Out of 13 crystals that contain tin, we want one whose formation energy comes to -0.5186 eV/atom, with a tolerance of 0.0400 eV/atom. The formation energy is computed with PET-OMAD-S in UPET 0.3.1, one candidate after another. From earlier calculations we already know the mean nearest-neighbour distance of every candidate. The values are collected here:

```
candidate,mean nearest-neighbour distance (Å)
Si6GeSn4C (C2),2.324
Pt6SiGeSn (P-6),2.506
GeSn2As4 (P2_1/m),2.544
Si6SnC (R3m),2.152
Ge4Sn5PbC2 (C2),2.451
Ge3SnS4 (Cmmm),2.684
GeSn2Pb4C (P3m1),2.580
LiInSn (P6_3/mmc),2.986
Cd3SnS4 (Pm-3m),2.736
CdCu2SnTeSe3 (Aem2),2.467
Si6SnC7 (R3m),1.900
NaSnP (P6_3mc),2.713
CdSnAs2 (Aem2),2.601
```

We can use a trend from earlier results here. For crystals that contain tin, those with a larger mean nearest-neighbour distance mostly have a lower formation energy. The first candidate is CdCu2SnTeSe3, and its formation energy comes out as -0.2856 eV/atom. Since the result is too high, the next candidate should have a larger mean nearest-neighbour distance. We take Ge3SnS4 (2.684 Å) and get -0.3104 eV/atom. Too high. We pick Cd3SnS4, whose mean nearest-neighbour distance is larger at 2.736 Å, and obtain -0.5249 eV/atom. That matches the target within the tolerance, and the search ends with this crystal.